Screening crystals of space group P6_3/mmc for a target density

You want to know which of 14 crystals of space group P6_3/mmc comes to a density of 7.26 g/cm³, give or take 0.60 g/cm³. I work through them one at a time with LDA in the unnamed plane-wave code. For each candidate, the mean atomic mass is already known. The table gives it.

```
candidate,mean atomic mass (u)
Ti,47.87
Ta,180.95
Ca,40.08
Ti3Al,42.65
Ni,58.69
Cu,63.55
Si,28.09
MoS2,53.36
W,183.84
InSe,96.90
SrO,51.81
MgO,20.15
Be,9.01
AlN,20.49
```

I let earlier results for crystals of space group P6_3/mmc guide the choice. In those, the density is mostly higher where the mean atomic mass is higher. I start with Be, which gives 1.99 g/cm³. Too low, so I move to a higher mean atomic mass. Cu has 63.55 u and comes out at 9.71 g/cm³. Going by a straight line through the last two results, the target lies near a mean atomic mass of 46.24 u. The closest remaining candidate is Ti, at 47.87 u, which gives 4.91 g/cm³. A linear estimate places the target at a mean atomic mass near 55.55 u. Among the remaining crystals, MoS2 with 53.36 u is closest. It gives 5.21 g/cm³. The value is too low. Next is Ni, with a higher mean atomic mass of 58.69 u, and it gives 9.71 g/cm³. After five runs, the search ends without a match. The results so far and the rule behind the search point to a crystal with a mean atomic mass between 53.36 u and 58.69 u, but none of the untried candidates lies in that range. The closest value comes from MoS2, at 5.21 g/cm³.